**Setting the lattice parameter c of Sc2TiPbO6 (R32) through the pressure**

We search for the pressure that brings the lattice parameter c of Sc2TiPbO6 (R32) to 13.8351 Å ± 0.0300 Å. All runs use PBE in VASP. Calculations can be done at 0, 3, 6 and 9 GPa only.

We start at 0 GPa. The result is 14.4265 Å. So far the value is too high. We know that pressure usually shortens the lattice parameters. The search therefore moves to 3 GPa and obtains 14.2035 Å. From a straight line through the last two points, the target lies at about 8.0 GPa. The run at 9 GPa gives 13.8340 Å. This is within the tolerance, so the search ends.

Table of all runs, in the order carried out:

| pressure (GPa) | c (Å) |
|---|---|
| 0 | 14.4265 |
| 3 | 14.2035 |
| 9 | 13.8340 |